### Screening crystals that contain zirconium by shear modulus

The task: find one of 10 crystals that contain zirconium whose shear modulus is 30.8 GPa, within 0.4 GPa. We calculate candidates one by one with PBE+D3(BJ) in the unnamed code.

For each candidate, earlier calculations provide the formation energy. We list these values below.

```
candidate    structure  formation energy (eV/atom)
Zr3HfP4I4         P3m1                       −0.95
ZrSnSe4           P2/m                       −0.80
ZrHf2TeSeS4         Cm                       −1.47
ZrHf2TiS8         P2/m                       −1.61
Zr2HfSe5S           Cm                       −1.40
ZrHfSi2O8         C2/m                       −2.91
ZrSe2        CdI2 type                       −1.35
ZrPtSe2S2        P-3m1                       −0.95
ZrTeSe            P3m1                       −1.11
ZrHf2Te2S4        C2/m                       −1.38
```

For crystals that contain zirconium, earlier results link the two properties: when the formation energy is higher, the shear modulus is mostly lower. We choose candidates with this in mind.

Candidate one is Zr3HfP4I4. The calculation gives 24.1 GPa. The result lies below the target. The next candidate needs a lower formation energy. We take ZrHf2TiS8 (−1.61 eV/atom) and get 29.0 GPa. This is too low. So we pick a crystal with a lower formation energy: ZrHfSi2O8, with −2.91 eV/atom. It gives 41.3 GPa. Compare the remaining candidates with the range from −2.91 eV/atom to −1.61 eV/atom. The results so far and the search rule put the wanted formation energy inside this range. No untried candidate lies inside it. The search therefore ends without a result. Of the crystals computed, ZrHf2TiS8 gives the closest value, 29.0 GPa.